We calculate the maximum zone-centre phonon frequency without LO shift of 13 crystals of three elements one by one with PET-OMat-S in UPET 0.3.1 until one lands within 20.0 cm⁻¹ of 204.4 cm⁻¹.

The table below lists the bulk modulus of each candidate from earlier calculations.

| candidate | bulk modulus (GPa) |
|---|---|
| HfTaC2 (P-4m2) | 187 |
| Sr2MgS3 (P-3m1) | 54 |
| Ti2ZnPd (P4mm) | 125 |
| Mn3CoNi8 (Pmmm) | 172 |
| TaW2Si6 (C222) | 203 |
| FeNi2Pt2 (Imm2) | 182 |
| Ti3TaO8 (Cmmm) | 213 |
| Ba2EuSi6 (P-3m1) | 53 |
| Ge2SnPb (Cm) | 40 |
| TiCo8W3 (P3m1) | 217 |
| CoAg2Sn2 (P-6m2) | 91 |
| ZrCoH2 (Cmmm) | 153 |
| VRu4Ge (P-6) | 186 |

Within crystals of three elements, a higher bulk modulus mostly means a higher maximum zone-centre phonon frequency without LO shift, as earlier results show. This trend steers the selection. First, TaW2Si6 yields 420.9 cm⁻¹. To bring the value down, we pick a crystal with a lower bulk modulus, ZrCoH2 at 153 GPa. It gives 1379.7 cm⁻¹. Against expectation, ZrCoH2 shifts the result away from the target. We conclude that bulk modulus alone does not control it and continue. To bring the value down, we pick a crystal with a lower bulk modulus, Ge2SnPb at 40 GPa. It gives 205.5 cm⁻¹. The result lies within the tolerance, so this is the crystal we look for, found after three runs.